What thickness of a film with (110) faces gives InN (rock salt) the wanted density of states near the Fermi level

I search for the thickness of a film with (110) faces that gives InN (rock salt) a density of states near the Fermi level of 0.189 states/eV per atom (tolerance 0.005 states/eV per atom), calculating with PBEsol in VASP. I can only run the calculations at 6.6, 11.5, 16.5 and 21.4 Å.

I start at 16.5 Å, which gives 0.112 states/eV per atom.

That is too low, and one run does not tell me which way to move, so I try 21.4 Å next. It gives 0.093 states/eV per atom.

The last step went the wrong way. At 11.5 Å, on the opposite side, I get 0.172 states/eV per atom.

Still short of the target in the same direction, so next is 6.6 Å. Result: 0.189 states/eV per atom.

The run at 6.6 Å gives 0.189 states/eV per atom, which meets the target. I stop here after four runs.

For reference, here are all the runs, in the order I ran them.

```json
[
  {"thickness (Å)": 16.5, "DOS within 0.2 eV of the Fermi level (states/eV per atom)": 0.112},
  {"thickness (Å)": 21.4, "DOS within 0.2 eV of the Fermi level (states/eV per atom)": 0.093},
  {"thickness (Å)": 11.5, "DOS within 0.2 eV of the Fermi level (states/eV per atom)": 0.172},
  {"thickness (Å)": 6.6, "DOS within 0.2 eV of the Fermi level (states/eV per atom)": 0.189}
]
```